# The effective electron mass of crystals of space group C2/m and the search for a target value

Which of 9 crystals of space group C2/m has an effective electron mass of 0.123 mₑ, within 0.010 mₑ? To answer this, candidates are calculated one after another with LDA in CP2K. Earlier calculations provide the band gap of each candidate, as listed below.

| candidate | band gap (eV) |
|---|---|
| MgP2O6 | 4.92 |
| MgSb2O6 | 0.99 |
| Mg6ZnGeSe8 | 0.43 |
| CaZnO2 | 2.57 |
| Ga3Te2Se | 0.74 |
| GaInCu2O4 | 0.45 |
| MgAs2O6 | 2.35 |
| Pb7Bi4Se13 | 0.34 |
| Sc6GaInN8 | 0.49 |

The next candidate was chosen using a trend from earlier results for crystals of space group C2/m: a larger band gap mostly goes with a larger effective electron mass.

1. We start with CaZnO2, which gives an effective electron mass of 0.346 mₑ.
2. This is too high, so a crystal with a smaller band gap is next: Pb7Bi4Se13, whose band gap is 0.34 eV. It gives 0.122 mₑ.

The search stopped here, since this crystal gives the required value within the tolerance.